## Finding the biaxial strain in the (001) plane that gives Al2Ir (P4/mmm) a set mean nearest-neighbour distance

The question is which biaxial strain in the (001) plane brings the mean nearest-neighbour distance of Al2Ir (P4/mmm) to 2.5941 Å, within 0.0020 Å. Each run uses PBE in VASP. The search is limited to runs at 0, +1, +2 and +3 %.

The search starts at +3 % and gets 2.6102 Å. So far the result is too high, and stretching a crystal usually moves its atoms apart. The search therefore moves to +2 %: 2.5945 Å. The result lies within tolerance, and the search is complete after two runs.